TiVGe4 (F222): strain along [100] under uniaxial stress required for a given uniaxial stress

At which strain along [100] under uniaxial stress does the uniaxial stress of TiVGe4 (F222) come to 1.299 GPa, within 0.300 GPa? This is determined by calculations with PBE in CP2K 2026.2. The available settings are limited to -1.6, -0.8, +0.8 and +1.6 %, and no runs are possible in between.

At -0.8 %, the first calculation yields -1.364 GPa.

Status: the value is too low. It is known that more stretching needs more tensile stress. Setting +1.6 % lies on the side this indicates, and its result is 2.478 GPa.

By a linear estimate the target lies at about +0.86 %. The nearest setting, +0.8 %, is run next and gives 1.279 GPa.

That meets the target of 1.299 GPa within the set tolerance, so no further runs are needed.